At which biaxial strain in the (001) plane does CoRh2O4 (spinel) attain a density of 6.874 g/cm³, within a tolerance of 0.009 g/cm³? Calculations with MACE-MPA-0 in MACE are used to answer this. Calculations are available only at the following settings: -2, -1, 0, +1 and +2 %.

A first calculation is carried out at 0 %. It gives 6.848 g/cm³. At this stage the result is too low. It is known that stretching a crystal usually lowers its density. The search therefore moves to -2 %, where the calculated value is 6.946 g/cm³. The straight line through the two latest results crosses the target at about -0.5 %. Accordingly, the next run is made at -1 %, the closest available setting. It gives 6.894 g/cm³. For the neighbouring settings -1 % and 0 %, the calculated values enclose the target of 6.874 g/cm³. Neither is within the tolerance, so the search closes without a result. The closest value, 6.894 g/cm³, belongs to -1 %, and a linear estimate places the target near -0.6 %.